Adjustment of share of Cl replaced by Br to reach the required band gap of K2PdCl4 (P4/mmm)

The task was to find the share of Cl replaced by Br at which the band gap of K2PdCl4 (P4/mmm) reached 1.272 eV, within 0.030 eV. This was determined with PBEsol calculations in VASP 6.6.1. The available runs covered 0, 25, 75 and 100 %, and nothing in between or beyond.

At 25 %, the initial run yielded 1.343 eV. The first value was above the target. A probe at 0 % was made next and yielded 1.499 eV. Since the step had gone the wrong way, the next run was made at 75 %, giving 1.194 eV. The search ended without a match. 25 % and 75 % were adjacent settings whose results bracketed 1.272 eV, yet both fell outside the tolerance. 25 % came closest at 1.343 eV, and a straight line between the two results reached the target at roughly 49 %.

All runs from the steps above were collected in the table below, earliest first.

\begin{tabular}{lr}
\hline
share replaced (\%) & band gap (eV) \\
\hline
25 & 1.343 \\
0 & 1.499 \\
75 & 1.194 \\
\hline
\end{tabular}